The question here is which pressure gives La2PdO4 (I4/mmm) a volume per atom of 14.44 Å³, within 0.04 Å³, and we settled it with PBE calculations in VASP. Calculations are available only at 0, 2, 4, 6 and 8 GPa, so the answer is limited to these settings.

At 0 GPa, the starting point, the result is 15.09 Å³. Given that pressure lowers the volume per atom, a value that is too high points toward 2 GPa, and the run there gave 14.85 Å³.

A linear estimate from the last two runs points to about 5.4 GPa. We used 6 GPa, as near to this as possible, and found 14.43 Å³. This is within the tolerance, which ends the search after three runs.